## Finding a crystal with a given substitution energy among lead-doped crystals that contain selenium

The aim was to find, among 9 lead-doped crystals that contain selenium, one whose substitution energy is 1.5 eV to within 0.1 eV, calculating candidates one after another with r2SCAN in VASP. For each candidate the distance to the site's neighbours is already known from earlier calculations:

```
candidate,crystal structure,defect,mean distance to neighbours (Å)
Bi2SbSe3,P-3m1,"Pb-doped, cell of 24 atoms",3.1085
Ga2CuAgSe4,I-4,"Pb-doped, cell of 32 atoms",2.8932
CaSe,rock salt,"Pb-doped, cell of 32 atoms",3.0393
Ga2Ag2TeSe3,Fmm2,"Pb-doped, cell of 32 atoms",2.9734
Ga3AgAs2Se2,P-4m2,"Pb-doped, cell of 32 atoms",2.7700
Ge3Sn3TeSe5,P3m1,"Pb-doped, cell of 36 atoms",3.1834
Cr2CdSe4,spinel,"Pb-doped, cell of 28 atoms",2.8663
GaInCuAgSe4,I-4,"Pb-doped, cell of 32 atoms",2.9078
NaInSe2,R-3m,"Pb-doped, cell of 28 atoms",2.9188
```

For lead-doped crystals that contain selenium, earlier results show a lower substitution energy mostly where the distance to the site's neighbours is larger, so this trend guides the search. The search began with Pb-doped Ga2Ag2TeSe3, with a result of 1.0 eV. Too low, so a smaller distance to the site's neighbours was needed next. Pb-doped NaInSe2, with a distance to the site's neighbours of 2.9188 Å, yields 1.2 eV. A straight line through the last two results puts the target at a distance to the site's neighbours of about 2.8369 Å. Of the remaining candidates, Pb-doped Cr2CdSe4 (2.8663 Å) comes nearest, and it gives 1.7 eV. A linear estimate from the last two results points to a distance to the site's neighbours of about 2.8873 Å. Among those left, Pb-doped Ga2CuAgSe4 (2.8932 Å) is closest, with a result of 1.5 eV. This lies within the tolerance around the target of 1.5 eV, so this crystal is the one sought, found after four runs.